Target: strain normal to the plane of 1.713 % for WMoSe3S (P3m1), within 0.200 %. Setting to vary: biaxial strain in the (0001) plane. Calculations with CHGNet 0.3.0+D3(BJ) in the chgnet package. Settings are limited to -2, -1, +1 and +2 %. Other values cannot be run.

Initial setting +2 %. Got −1.912 %.

The result is too low. From physics, a crystal that is stretched in a plane usually gets thinner across it. So the search goes to +1 %. It gives −1.024 %.

By a straight line through the last two points, the target lies at about −2.1 %. The run at −2 %, the closest setting available, gives 1.697 %.

Close enough to 1.713 %. Search done after three runs.

The runs above, listed in order:

\begin{tabular}{lr}
\hline
strain (\%) & normal strain (\%) \\
\hline
2 & -1.912 \\
1 & -1.024 \\
-2 & 1.697 \\
\hline
\end{tabular}